Finding the biaxial strain in the (001) plane that gives Al3In2As4P (Imm2) a chosen minimum direct gap

At which biaxial strain in the (001) plane does the minimum direct gap of Al3In2As4P (Imm2) reach 1.498 eV, within 0.005 eV? We answer this with r2SCAN+D3(BJ) calculations in VASP. The crystal structures used here come from an earlier relaxation with PBEsol. The calculations cover only the settings 0, +1, +2 and +3 %.

The first run, at 0 %, gives 1.594 eV. With the first run at the outermost setting and its value too high, all remaining settings lie on a single side. The calculation therefore continues with +1 %, which yields 1.565 eV. A linear estimate from the last two runs places the target near +3.3 %. We run at +3 %, the closest available setting, and obtain 1.498 eV. This lies within the tolerance, and the search ends after three runs.

The following table lists every run described above, in the order in which it was made.

| strain (%) | minimum direct gap (eV) |
|---|---|
| 0 | 1.594 |
| 1 | 1.565 |
| 3 | 1.498 |